### Hf3SeS5 (single layer): choosing the share of Hf replaced by Zr to obtain a given mean nearest-neighbour distance

We seek the share of Hf replaced by Zr at which Hf3SeS5 (single layer) attains a mean nearest-neighbour distance of 2.5458 Å, within 0.0004 Å, using PBEsol calculations in GPAW. Calculations are, however, available only at 0, 33.3, 66.7 and 100 %, so the answer must be drawn from these settings alone.

The first run, at 33.3 %, gives 2.5467 Å. As the value is above the target and the direction is not yet known, a second point is taken at 66.7 %, giving 2.5483 Å. On a linear estimate, the target should be met at approximately 15 %. The closest setting on offer is 0 %, and there the result is 2.5458 Å. This falls within the tolerance, and the search concludes after three runs.